This search looked for the pressure at which Ba2Ag2SeC (P-6m2) had a mean nearest-neighbour distance of 2.768 Å, within 0.001 Å. All runs used PBE in SIESTA 5.4.2. Only the settings 0, 0.5, 1 and 1.5 GPa were accessible to the calculations.

The first run, at 0 GPa, gave 2.782 Å. The value at that point was too high. Since pressure usually brings the atoms closer together, the next run used 0.5 GPa, which gave 2.775 Å. A straight line through the last two runs reached the target at about 1.00 GPa. The nearest available setting was 1 GPa, which gave 2.768 Å. This was within the tolerance, and the search ended there.